The task was to find the share of Zn replaced by Mg at which the density of Zn2CdO3 (Cm) reached 5.869 g/cm³, within 0.080 g/cm³. This was determined with MACE-MPA-0 calculations in MACE 0.3.16. The calculations could be set up at 0, 25, 50, 75 and 100 % and at no other settings.

A first calculation at 75 % returned 4.654 g/cm³. This was too low. With only one run, the direction was not yet known, so a second run was made at 50 %. It gave 5.052 g/cm³.

The result moved toward the target without reaching it. The search continued to 25 %, which gave 5.449 g/cm³. The change was in the right direction but too small. A run further on, at 0 %, gave 5.848 g/cm³. This was within the tolerance, and the search ended after four runs.

All runs from the steps above were collected in the table below, earliest first.

```
share replaced (%)  density (g/cm³)
75                            4.654
50                            5.052
25                            5.449
0                             5.848
```